How the biaxial strain in the (100) plane sets the minimum direct gap of CdP2 (Pna2_1)

Using r2SCAN in VASP, we will search for the biaxial strain in the (100) plane at which the minimum direct gap of CdP2 (Pna2_1) comes to 1.827 eV, allowing a deviation of 0.020 eV. You cannot pick any value you like here. Runs are possible at -1, 0, +1 and +2 %, and at no other settings.

To begin, a run at 0 % yields 1.949 eV. Too high so far. One run is not enough to tell the direction, so the next calculation is at -1 %, giving 2.047 eV. Next, we draw a straight line through the last two points. It meets the target near +1.2 %, so we run at +1 %, the closest setting, and get 1.820 eV. We are now within the tolerance, which ends the search after three runs.